The elastic constant C12 of crystals that contain tin and a search for a target value

Here the question is which of 13 crystals that contain tin has an elastic constant C12 of 98 GPa, within 5 GPa. To answer it, I calculate the elastic constant C12 with PET-MAD-S 1.6 in UPET, one crystal at a time. The following table lists the mean nearest-neighbour distance for every candidate, as known from earlier calculations.

```
candidate   structure  mean nearest-neighbour distance (Å)
InAg9SnBi        P3m1                                2.962
Si5Sn           I-4m2                                2.408
PdSnBr6           R-3                                2.608
Si3Sn           P-4m2                                2.440
SiSn2C5          P3m1                                1.764
SiGeSn6         P-4m2                                2.710
SnPb2TeSe2     I4/mmm                                3.080
Ge4SnC           P3m1                                2.272
SiGe4Sn          P3m1                                2.467
SnC         rock salt                                2.373
Sc2AgSnN4       P-6m2                                2.144
SiSn2Pb5         P3m1                                2.823
Ba3TiSn2O9      P-3m1                                2.189
```

For crystals that contain tin, earlier results suggest that the elastic constant C12 is mostly lower where the mean nearest-neighbour distance is larger. I let this guide the search.

My first calculation is for InAg9SnBi, and it gives 61 GPa. Since the value is too low, I choose a crystal with a smaller mean nearest-neighbour distance, namely SiGeSn6 at 2.710 Å. Its result is 23 GPa. Contrary to the rule of thumb, SiGeSn6 takes the value further from the target. Evidently the mean nearest-neighbour distance does not decide everything, and I continue. To bring the value up, I go to a crystal with a smaller mean nearest-neighbour distance: Sc2AgSnN4 (2.144 Å). It gives 148 GPa. A linear estimate based on the last two results points to a mean nearest-neighbour distance of about 2.370 Å. With 2.373 Å, SnC is the closest candidate left. It gives 101 GPa. So this is the crystal the search was after, and I stop here.